The task is to identify which of 10 crystals that contain aluminium has a formation energy within 0.10 eV/atom of -3.10 eV/atom, calculating the formation energy with MACE-MPA-0 in MACE for one candidate at a time. For each candidate, the mean nearest-neighbour distance is known from earlier calculations:

\begin{tabular}{lrr}
\hline
candidate & structure & mean nearest-neighbour distance (Å) \\
\hline
Al2GaInP4 & Pm & 2.405 \\
ZrAl2PbO6 & P4/mmm & 2.006 \\
Sc4Al3N7 & R3m & 2.153 \\
ThAl2Pt & Cmcm & 2.805 \\
ZrAl2PbO6 & R32 & 1.998 \\
ZrTaAlC & P3m1 & 2.393 \\
AlGa & Aem2 & 2.521 \\
AlGaIn2As3N & Pm & 2.270 \\
MgAl & R-3m & 2.973 \\
CaZrAl2O6 & Imm2 & 1.956 \\
\hline
\end{tabular}

Within crystals that contain aluminium, earlier results link a larger mean nearest-neighbour distance to a higher formation energy in most cases. Candidates are chosen with this in mind. The first candidate is MgAl, with a formation energy of 0.03 eV/atom. Since the value is above the target, the next candidate has a smaller mean nearest-neighbour distance: ZrAl2PbO6 (P4/mmm) at 2.006 Å, giving -2.61 eV/atom. To bring the value down, CaZrAl2O6 is chosen for its smaller mean nearest-neighbour distance of 1.956 Å. It yields -3.22 eV/atom. Since the value is below the target, the next candidate has a larger mean nearest-neighbour distance: ZrAl2PbO6 (R32) at 1.998 Å, giving -2.67 eV/atom. After four runs, the search ends without a match. The results and the guiding rule place the required mean nearest-neighbour distance between 1.956 Å and 1.998 Å, but no untried candidate falls in that interval. The nearest value came from CaZrAl2O6, with -3.22 eV/atom.